Problem: find a crystal among 16 crystals of two elements with a Drude plasma energy of 6.35 eV, within 0.20 eV. Method: calculate the Drude plasma energy with r2SCAN in the unnamed code, candidate by candidate.

We begin from earlier calculations, which give the following Fermi velocity for the candidates.

| candidate | mean Fermi velocity (×10⁵ m/s) |
|---|---|
| TiAl (I4_1/amd) | 3.4 |
| AuIr (WC type) | 4.5 |
| TiTa3 (Cmmm) | 3.5 |
| TiRh3 (Cu3Au type) | 4.4 |
| TaW (CsCl type) | 6.9 |
| LiCd (Fd-3m) | 10.9 |
| ZrOs (CsCl type) | 9.7 |
| TiMo3 (Cmmm) | 4.6 |
| NbS (WC type) | 5.7 |
| TaW2 (CdI2 type) | 7.4 |
| ReO3 (ReO3 type) | 8.9 |
| LaS (rock salt) | 7.3 |
| NbW2 (I4/mmm) | 8.4 |
| ScZr3 (Cu3Au type) | 3.3 |
| TiIn2 (I4/mmm) | 4.0 |
| Pt3Sn (Cu3Au type) | 3.3 |

In crystals of two elements, as earlier results show, the Drude plasma energy is mostly higher where the Fermi velocity is higher. This points to which candidate to take. First, AuIr is calculated. The result is 6.84 eV. Since the value is too high, we choose TiIn2, whose Fermi velocity is lower, at 4.0 ×10⁵ m/s. Its result is 3.31 eV. A straight line through the last two results puts the target at a Fermi velocity of about 4.4 ×10⁵ m/s. Among the remaining candidates, TiRh3 comes nearest, with 4.4 ×10⁵ m/s, and gives 6.17 eV. The search is therefore complete after three runs, and this crystal is the answer.